A substitution energy of 1.59 eV, within 0.06 eV, is sought among 9 lead-doped crystals. For this purpose, the candidates are calculated individually with VASP at the r2SCAN+D3(BJ) level. The candidates are listed below together with their change in volume per atom, taken from earlier calculations.

```
candidate	crystal structure	defect	change in volume (%)
GaIn3Se4	P3m1	Pb-doped, cell of 32 atoms	2.5
Bi2BrClO2	P4mm	Pb-doped, cell of 24 atoms	0.5
In2TeSe	P6_3mc	Pb-doped, cell of 32 atoms	0.8
Sb2S3	C2/m	Pb-doped, cell of 30 atoms	-1.0
BiSI	Pnma	Pb-doped, cell of 24 atoms	-0.3
ScAlSe3	P3m1	Pb-doped, cell of 35 atoms	3.2
Ga4TeSe2S	P3m1	Pb-doped, cell of 32 atoms	2.7
SbBr3	R-3	Pb-doped, cell of 32 atoms	-3.5
BiSbTe2S	R3m	Pb-doped, cell of 35 atoms	0.1
```

Candidates were chosen with reference to earlier results for lead-doped crystals, which show that a larger change in volume per atom mostly goes with a higher substitution energy.

Starting with Pb-doped GaIn3Se4, a value of 1.22 eV is obtained. This result is too low, so a crystal with a larger change in volume per atom is taken next: Pb-doped ScAlSe3, with a change in volume per atom of 3.2 %. It gives 2.24 eV. From a linear estimate, a change in volume per atom of about 2.8 % is expected to give the target. The calculation is therefore performed for Pb-doped Ga4TeSe2S (2.7 %), the closest remaining candidate, giving 1.61 eV. This crystal is thus the one sought, and no further candidates were calculated. In total, three runs were made.